## Crystals of space group P4/mmm screened for a given shear modulus

It is to be determined which of 8 crystals of space group P4/mmm reaches a shear modulus of 33.7 GPa, with a tolerance of 3.0 GPa. The calculations are run one candidate at a time in UPET, with PET-OMat-S. Values of mean nearest-neighbour distance, known for each candidate from previous calculations, are summarised in the following table.

| candidate | mean nearest-neighbour distance (Å) |
|---|---|
| PdIr | 2.75 |
| Co2NiRuSi8 | 2.35 |
| Al6CoPtRu4 | 2.57 |
| Fe3Ni2Pt | 2.53 |
| In4AuPd | 2.82 |
| In2Rh | 2.77 |
| Cs2GePbI6 | 3.30 |
| Fe5Co3Pd2 | 2.52 |

Among crystals of space group P4/mmm, a larger mean nearest-neighbour distance has mostly been found together with a lower shear modulus in earlier results. The choice of the next candidate was guided by this.

First, Fe5Co3Pd2 is tried, giving 70.6 GPa. With the result above the target, In4AuPd is calculated next, as its mean nearest-neighbour distance of 2.82 Å is larger. This yields 25.1 GPa. Following a straight line through the last two results, a mean nearest-neighbour distance of about 2.76 Å should fit. PdIr, with 2.75 Å, is the nearest remaining and gives 117.0 GPa. The linear estimate from the last two results is a mean nearest-neighbour distance of about 2.81 Å. The remaining candidate nearest to that is In2Rh, at 2.77 Å, and it gave 34.8 GPa. Since the result lies within the tolerance of the target, the search among the crystals is ended here, after four runs.